For CsPbBr3 (Pnma), the task is to find the share of Br replaced by I at which the volume per atom equals 41.112 Å³ to within 0.600 Å³. The runs below are HSE06 calculations done in VASP. The set of allowed settings is limited to 0, 33.3, 50, 75 and 100 %.

At 33.3 %, the first run gives a value of 42.672 Å³.

That is too high. To find out which way to move, a second run at 50 % is needed. It gives 43.969 Å³.

If we draw a straight line through the last two results, it meets the target at roughly 13 %. We use the closest setting, 0 %, and obtain 39.529 Å³.

Neither 0 % nor 33.3 % gives a result within the tolerance, although 41.112 Å³ lies between their results and no setting exists between them. Of the two, 33.3 % is closer, with 42.672 Å³. If we draw a straight line between the two results, it meets the target at about 17 %.

The table below lists all the runs described above, in the order in which they were carried out.

| share replaced (%) | volume per atom (Å³) |
|---|---|
| 33.3 | 42.672 |
| 50 | 43.969 |
| 0 | 39.529 |